The aim is to find the pressure at which the density of states near the Fermi level of V (bcc) reaches 1.77 states/eV per atom, within 0.01 states/eV per atom. This is determined by calculations with PBE in Quantum ESPRESSO. No settings other than 0, 2.5, 5, 7.5 and 10 GPa are accessible to calculation.

At 0 GPa, the first run yields 1.79 states/eV per atom. At the limit of the range the value obtained was higher than required. The search therefore moves inward to 5 GPa, for which the calculation gives 1.74 states/eV per atom. The straight line through the two most recent points crosses the target at about 2.0 GPa. A run at 2.5 GPa, the nearest available setting, gives 1.76 states/eV per atom. This satisfies the tolerance. In total the search comprised three runs.